The task is to find, among 9 crystals that contain magnesium, a crystal whose maximum zone-centre phonon frequency without LO shift is 264.06 cm⁻¹ within 6.00 cm⁻¹. Calculations with PET-OMat-S in UPET treat one candidate after another. The candidates and their mean nearest-neighbour distances, as found in earlier calculations, are these:

```
candidate,structure,mean nearest-neighbour distance (Å)
Mg2CuGe,F-43m,2.826
MgHgAsBr,R3m,2.593
Mg4Ni3Ag,Cmmm,2.680
Mg2AuGe,F-43m,2.909
Mg2AgGe,F-43m,2.936
Mg3Cd3SeS5,Cm,2.506
MgZn3O4,Pmm2,1.996
CaMgSi2Ge2,R3m,2.624
Mg5TeS4,I-4m2,2.512
```

The choice of candidate follows a pattern seen earlier for crystals that contain magnesium. Where the mean nearest-neighbour distance is larger, the maximum zone-centre phonon frequency without LO shift is mostly lower.

1. First comes CaMgSi2Ge2, whose maximum zone-centre phonon frequency without LO shift is 397.55 cm⁻¹.
2. The result is above the target. We turn to Mg2AgGe, whose mean nearest-neighbour distance is larger at 2.936 Å, and obtain 232.77 cm⁻¹.
3. A straight line through the last two results puts the target at a mean nearest-neighbour distance of about 2.877 Å. Of the remaining candidates, Mg2AuGe comes nearest, with 2.909 Å, and it gives 242.03 cm⁻¹.
4. The result is below the target. We turn to Mg2CuGe, whose mean nearest-neighbour distance is smaller at 2.826 Å, and obtain 266.09 cm⁻¹.

This result lies within the tolerance, which identifies the crystal being searched for.